# Search over pressure for a chosen maximum atomic spin moment in MnNiPdPt (Pmmm)

The maximum atomic spin moment of MnNiPdPt (Pmmm) is to be brought to 3.489 μB, within 0.008 μB, by adjusting the pressure. Each setting is calculated with PBE using VASP. Calculations are available only at the following settings: 0, 4, 8 and 16 GPa.

At 0 GPa, the first run yields 3.651 μB. The first run was made at a setting at one end of the range, and its value was too high, so only settings on one side remain. The next run therefore uses 4 GPa, which gives 3.606 μB. A linear estimate from the last two runs puts the target at about 14.4 GPa. The closest setting available is 16 GPa, and it gives 3.483 μB. This meets the target: at 16 GPa the value is 3.483 μB.